The question here is at which biaxial strain in the (100) plane the in-plane stress of NbPd3 (I4/mmm) reaches -6.78 GPa, within 0.60 GPa, and we answer it with r2SCAN calculations in VASP. Only the settings -2.4, -1.2, +1.2 and +2.4 % are available for runs, so the search is limited to these.

A first run at +1.2 % comes out at 2.68 GPa. Our current value is too high. Physics points the way here: more stretching needs more tensile stress. Following that, we moved to -2.4 % and obtained -6.93 GPa. At -2.4 % we obtain -6.93 GPa, close enough to -6.78 GPa, and the search stops after two runs. By interpolation between the runs, exactly -6.78 GPa corresponds to about -2.34 %.